At which shear strain between [0001] and [1-100] does the c-axis lattice thermal conductivity at 300 K of CdS (wurtzite) come to 13.06 W/(m K), within 0.05 W/(m K)? Calculations with PBEsol in VASP are used to answer this. Runs can be performed at 0, +0.75, +1.5 and +2.25 %, and at no other setting.

A first calculation at 0 % gives 14.47 W/(m K). The first run used the extreme setting at one end of the available range, and its value was already too high. Only settings on one side of it could therefore bring the value down, and the next run used +0.75 %, which gave 13.27 W/(m K).

Not far enough yet, though in the right direction. At +1.5 %, further along, the result is 13.19 W/(m K). A straight line through the last two runs reaches the target at about +2.72 %. The nearest available setting is +2.25 %, which gives 13.07 W/(m K). This meets the target: at +2.25 %, the value is 13.07 W/(m K), found after four runs.